The question is at what biaxial strain in the (0001) plane the maximum zone-centre phonon frequency without LO shift of ZrS2 (CdI2 type) equals 336 cm⁻¹, give or take 1 cm⁻¹. Each run is a PBE+D3(BJ) calculation in VASP 6.6.1. Keep in mind that runs are restricted to -2.25, -1.5, -0.75 and 0 %.

A first run at 0 % comes out at 324 cm⁻¹. We started at the end of the range, and the result came out too low. That leaves settings on one side only. Next is -0.75 %, which gives 330 cm⁻¹. Going by a straight line through the last two results, the target should be near -1.50 %. At -1.5 %, the nearest setting, we get 336 cm⁻¹. That matches 336 cm⁻¹ within the tolerance, so no more runs are needed.